Matching a wanted electronic permittivity within a set of crystals of space group R3m

We now ask which of 11 crystals of space group R3m has an electronic permittivity of 14.33, within 0.20. The electronic permittivity is calculated with PBE in VASP, one candidate at a time. Before starting, it helps to recall the band gap of the candidates, known from earlier calculations:

```
candidate	band gap (eV)
TiGe2SnO6	1.413
LiNO3	2.550
Al4AsP3	1.345
ScAlGa2N4	1.265
NaPSeS	0.636
KNO3	2.969
BaTi2PbO6	2.610
BaPbSO	1.922
RbIO3	2.842
ScGaN2	2.008
GaAlN2	2.524
```

To choose among the candidates, we use a trend seen in earlier results for crystals of space group R3m: those with a larger band gap mostly show a lower electronic permittivity. For ScGaN2, the first crystal we calculate, the electronic permittivity is 6.71. This is too low, so we turn to a crystal with a smaller band gap: NaPSeS, whose band gap is 0.636 eV. It gives 14.41. This crystal is the one we were looking for, so the search ends here.